# Which of the crystals of the CsCl type has the wanted density

We're looking among 14 crystals of the CsCl type for one with a density of 15.047 g/cm³, give or take 0.500 g/cm³. Each candidate is calculated with WC in GPAW, one after the other.

What we already know for every candidate is the mean atomic mass, listed here.

| candidate | mean atomic mass (u) |
|---|---|
| TiPt | 121.47 |
| AlCo | 42.96 |
| GaCo | 64.33 |
| LiPb | 107.07 |
| FeCo | 57.39 |
| TiNb | 70.39 |
| ZnAg | 86.62 |
| CoAg | 83.40 |
| GeSe | 75.80 |
| YHg | 144.75 |
| MgPd | 65.36 |
| MgAg | 66.09 |
| HfOs | 184.36 |
| TaPt | 188.01 |

We can lean on what is known for crystals of the CsCl type. There, those with a higher mean atomic mass have mostly shown a higher density, and this guides the choice.

1. We start with LiPb, and its density comes out at 8.130 g/cm³.
2. The result is below the target, so we pick a crystal with a higher mean atomic mass, namely TaPt at 188.01 u, and get 18.719 g/cm³.
3. Fitting a straight line through the last two results gives a mean atomic mass near 159.94 u. We pick YHg, at 144.75 u, the nearest one left, and get 9.701 g/cm³.
4. A straight line through the last two results puts the target at a mean atomic mass of about 170.40 u. Of the crystals left, HfOs comes nearest with 184.36 u, and it gives 18.144 g/cm³.

So where does that leave us? Going by the results so far and the rule we used to steer the search, the crystal we want should have a mean atomic mass somewhere between 144.75 u and 184.36 u. None of the candidates we haven't tried yet falls in that window. The closest we got was HfOs, at 18.144 g/cm³, so after four runs this is where the search ends without a match.